Using PBE+D4 in CP2K, we calculate the effective electron mass of 12 crystals of space group R3m, one at a time, until we find one at 0.13 mₑ within 0.01 mₑ.

The table below gives the minimum direct gap for each candidate, taken from earlier calculations.

```
candidate   minimum direct gap (eV)
ZnSiN2                        0.917
Al4TeSeS2                     1.128
Al2O3                         4.166
MgZn3CdS5                     1.645
Ga4TeSeS2                     0.311
GaBP2                         1.233
Al2SeS                        2.315
AlGaO3                        2.572
Cd5Se2S3                      0.640
InSbSe3                       0.518
MgZnSe2                       1.537
MgZn3CdTe5                    0.924
```

Among crystals of space group R3m, a larger minimum direct gap usually goes with a larger effective electron mass, according to earlier results. This helps us decide which candidate to try next. Starting with GaBP2, we find an effective electron mass of 0.32 mₑ. The result is above the target. We therefore move to a smaller minimum direct gap and try Ga4TeSeS2 (0.311 eV), which gives 0.13 mₑ. This crystal matches the target of 0.13 mₑ, so the search ends after two runs.